**A search among films that contain aluminium for a chosen electron affinity**

Which of 12 films that contain aluminium has an electron affinity of 4.246 eV, within 0.100 eV? The electron affinity is calculated for one candidate at a time, with r2SCAN+rVV10 in VASP. The structures were relaxed beforehand with PBEsol, a different method.

We start from earlier calculations. They give the following band gap for the candidates.

\begin{tabular}{lrrr}
\hline
candidate & crystal structure & film & band gap (eV) \\
\hline
Al3Sb2P(110) & – & 13 Å, P at the surface & 0.837 \\
AlBN2(11-20) & P3m1 & 5.7 Å & 2.745 \\
AlSb(110) & zinc blende & 4.4 Å & 1.609 \\
AlGaInAs3(11-20) & P3m1 & 6.2 Å & 0.552 \\
Al3Ga2AsP4(11-20) & R3m & 3.9 Å & 2.284 \\
AlGaInN3(010) & Cm & 14.7 Å & 1.597 \\
AlIn2Sb2As(11-20) & P3m1 & 4.4 Å & 1.621 \\
ScAlN2(11-20) & P3m1 & 10.0 Å & 2.563 \\
Al2B3SbN6(11-20) & – & 9 Å, Sb at the surface & 3.408 \\
Al3InBi3As(010) & Cm & 11.1 Å & 0.525 \\
Al2CO(11-20) & P-6m2 & 3.5 Å & 2.474 \\
AlGaInP3(010) & Imm2 & 7.9 Å & 1.448 \\
\hline
\end{tabular}

Among films that contain aluminium, a larger band gap mostly goes with a smaller electron affinity. Earlier results show this. We use it to pick the next candidate.

The first candidate is AlGaInAs3(11-20). Its electron affinity comes out at 4.788 eV. Above target, so the search turns to a larger band gap. Al3Sb2P(110) has 0.837 eV and gives 4.302 eV. That is close enough to 4.246 eV. The search ends after two runs.